The question here is at which share of Ga replaced by Al the lattice parameter a of GaAgO2 (R-3m) reaches 2.9876 Å, within 0.0050 Å. I answer it with calculations using PBEsol in VASP. For reference, the settings that can be run are 0, 25, 50, 75 and 100 %. Values in between cannot be computed directly.

I start at 100 %, which gives 2.8821 Å.

The starting point was the extreme setting, and the value it produced was too low. Because no setting lies further out, the remaining candidates are all on one side. Running 50 % gives 2.9354 Å.

From the last two runs, a linear estimate gives 1 %. The closest setting available is 0 %, and it gives 2.9879 Å.

The target of 2.9876 Å is now met within the tolerance, so the search ends after three runs.